We searched 11 crystals of two elements for a crystal whose minimum direct gap equals 6.2 eV to within 0.2 eV, calculating one candidate at a time with PBE in SIESTA 5.4.2. Structural relaxation had been carried out beforehand with PBEsol, and those structures were used without change. The search was guided by the known mean atomic mass of each candidate, given in the table below.

| candidate | structure | mean atomic mass (u) |
|---|---|---|
| Al2S3 | R-3c | 30 |
| Ga2S3 | R-3c | 47 |
| In2S3 | R-3c | 65 |
| Al2O3 | C2/m | 20 |
| Ge3N4 | Fd-3m | 39 |
| Al2O3 | R-3c | 20 |
| Sc2O3 | P-3m1 | 28 |
| SiO2 | rutile | 20 |
| CO2 | P3_121 | 15 |
| HfS2 | P2_1/c | 81 |
| Si3Ge2 | C2/m | 46 |

The choice was guided by earlier results for crystals of two elements, in which a higher mean atomic mass mostly went with a smaller minimum direct gap. Starting with In2S3, we obtained 0.8 eV. As the last result was too low, the search moved to a lower mean atomic mass and took CO2 (15 u), giving 6.3 eV. With this result, the crystal that was looked for had been found.